For GaN (zinc blende), we ask which biaxial strain in the (110) plane gives a band gap of 2.999 eV, with a tolerance of 0.006 eV, and answer it with HSE06 runs in VASP 6.6.1. Structural relaxation was done separately, with r2SCAN. Runs can be performed at -3, -2, -1 and 0 %, but not at any intermediate setting.

At −1 %, the first result is 3.065 eV. That is above the target. A second run, at −3 %, gives 3.126 eV and shows the direction. Wrong direction. A run at 0 %, on the opposite side, gives 3.000 eV. This matches the target of 2.999 eV within the tolerance, so the search ends.

Here is the full list of runs, in the same order as they were made.

| strain (%) | band gap (eV) |
|---|---|
| −1 | 3.065 |
| −3 | 3.126 |
| 0 | 3.000 |